Tuning the lattice parameter a of CuPt (P4/mmm) by pressure

Looking for the pressure that gives CuPt (P4/mmm) a lattice parameter a of 2.720 Å (within 0.001 Å). Using PBEsol in VASP 6.6.1. We can compute at 0, 3, 6, 9 and 12 GPa and at no other settings.

First run at 6 GPa: 2.712 Å. The result is too low. From physics, pressure usually shortens the lattice parameters. So the search goes to 3 GPa. It gives 2.720 Å. Close enough to 2.720 Å. Search done after two runs.